### Matching a wanted transverse speed of sound within crystals of space group Cm that contain selenium

We seek a crystal among 9 crystals of space group Cm that contain selenium with a transverse speed of sound of 1.21 km/s, within 0.02 km/s. The transverse speed of sound is computed for one candidate at a time. The calculations use PET-OMat-S+D3(BJ) in UPET.

The mean atomic mass is known for all candidates. The table gives it.

```
candidate    mean atomic mass (u)
Bi3SbTe5Se                 146.57
ZnHg3Se4                   122.88
Cd5HgSeS5                   83.49
Cd3HgTe3Se                 124.95
ZnCd5SeS5                   72.23
Hg4Te3Se                   158.02
CsRbK2Se6                   77.04
Cd2Hg2Te3Se                135.97
RbKSe3                      72.30
```

Among crystals of space group Cm that contain selenium, a higher mean atomic mass mostly goes with a lower transverse speed of sound. Earlier results show this. We use it to pick the next candidate.

RbKSe3 is calculated first. Its transverse speed of sound is 1.60 km/s. This is too high. So a crystal with a higher mean atomic mass comes next. That is Cd2Hg2Te3Se, with a mean atomic mass of 135.97 u. It gives 1.31 km/s. A linear estimate asks for a mean atomic mass of about 157.93 u. Of the remaining crystals, Hg4Te3Se is nearest, with 158.02 u. This gives 1.20 km/s. This crystal fits. The search is complete after three runs.